# Setting the band gap of Mg4Se3S (Pm-3m) by varying the shear strain between [001] and [110]

Sought: the shear strain between [001] and [110] that brings the band gap of Mg4Se3S (Pm-3m) to 1.85 eV, within 0.01 eV. Each run uses PBEsol in SIESTA. Runs are restricted to 0, +1.2, +2.4 and +3.6 %, and the search is confined to these settings.

Starting at 0 %, the result is 1.97 eV. The opening run, at the extreme setting, gave a value above the target. That leaves settings on a single side, and +2.4 % came next, with a result of 1.85 eV. Since the result is within the tolerance, the search ends.